## Finding the biaxial strain in the (0001) plane at which Ti5Al2C3 (R-3m) reaches a target density

At what biaxial strain in the (0001) plane is the density of Ti5Al2C3 (R-3m) 4.21 g/cm³, to within 0.01 g/cm³? We find out with LDA calculations in the unnamed code. Runs are possible only at 0, +1, +2 and +3 %.

We start at 0 % and get 4.34 g/cm³. With the value too high, the search turns to +2 %, because stretching a crystal usually lowers its density. The run gives 4.21 g/cm³. With this result inside the tolerance, the search ends. It takes two runs in all.